### Volume per atom of WN (WC type) and the strain along [1-100] under uniaxial stress required for a given value

Which strain along [1-100] under uniaxial stress gives WN (WC type) a volume per atom of 10.51 Å³, to a tolerance of 0.01 Å³? Runs with PBE in VASP settle the question. Results can be obtained at 0, +1.2, +2.4 and +3.6 % and at no other setting.

Starting at 0 %, one obtains 10.37 Å³.

It is known that stretching a crystal usually gives it more volume. With the current value too low, the appropriate next setting is therefore +2.4 %, giving 10.51 Å³. This falls within the tolerance of the target, so the search ends.